## The lattice parameter a of LiGaS2 (R3m) as a function of share of S replaced by Br

The aim is to find the share of S replaced by Br that brings the lattice parameter a of LiGaS2 (R3m) to 3.90 Å, to within 0.01 Å. Calculations use PET-OMat-S+D3(BJ) in UPET 0.3.1. Runs can only be done at 0, 7.14, 12.5 and 25 %.

Starting at 25 %, the calculation yields 3.93 Å. Because the first run already sat at one end of the range and came out too high, the search can only move to one side. With 7.14 %, the result is 3.82 Å. The target lies between the results at 7.14 % and 25 %, so the next run is at 12.5 %. It gives 3.90 Å. This lies within the tolerance of the target, so the search ends after three runs.